The in-plane stress of KLaTi2O6 (Amm2) as a function of the biaxial strain in the (001) plane

We seek the biaxial strain in the (001) plane at which KLaTi2O6 (Amm2) has an in-plane stress of -2.8 GPa. A deviation of 0.5 GPa is accepted. The in-plane stress is calculated with MACE-MPA-0, using MACE. The choice of setting is limited. A run can be made at -1.5, -0.75, +0.75 and +1.5 % only.

At -0.75 %, the starting point, the value is -1.4 GPa.

So far the result is too high. It is known that more stretching needs more tensile stress. The search therefore moves to -1.5 %. The value there is -3.7 GPa. The target of -2.8 GPa falls between the results of -1.5 % and -0.75 %, which are adjacent settings. Both miss the tolerance. We therefore report -1.5 % as the closest, with -3.7 GPa. A linear estimate gives about -1.21 % for the target.